Share of Ti replaced by Sn required for a given lattice parameter a of HfTi3O8 (P3m1)

Question: at which share of Ti replaced by Sn does the lattice parameter a of HfTi3O8 (P3m1) reach 6.26 Å, within 0.01 Å? Calculations with PBEsol in GPAW are used to answer it. Only the settings 0, 33.3, 66.7 and 100 % are accessible to the calculations.

Starting point: 0 %, with a result of 6.01 Å.

The first run used the outermost setting and gave a value that is too low. Only settings on one side remain, so the next run uses 33.3 %. It gives 6.11 Å.

Still short of the target, so the setting is pushed further to 66.7 %. Result: 6.18 Å.

The direction was right, the step too short. A run at 100 % gives 6.27 Å.

This is within the tolerance of the target, and the search stops after four runs.

Between the runs, the interpolated setting for exactly 6.26 Å is about 96.3 %.